This search varies the pressure for FeC5O5 (C2/c). The target is a lattice parameter b of 6.6437 Å, give or take 0.0100 Å. The calculations use HSE06+D3 in VASP 6.6.1. The settings available for runs are 0, 0.5, 1 and 1.5 GPa, and no others.

A run at 0 GPa comes first. It gives 6.7437 Å.

The current value is too high. The next setting follows from physics, because pressure usually shortens the lattice parameters. We choose 1 GPa. It yields 6.5652 Å.

By a linear estimate, the target lies at about 0.56 GPa. The next run is at 0.5 GPa, the nearest available setting. It yields 6.6504 Å.

This result meets the target. The search stops after three runs.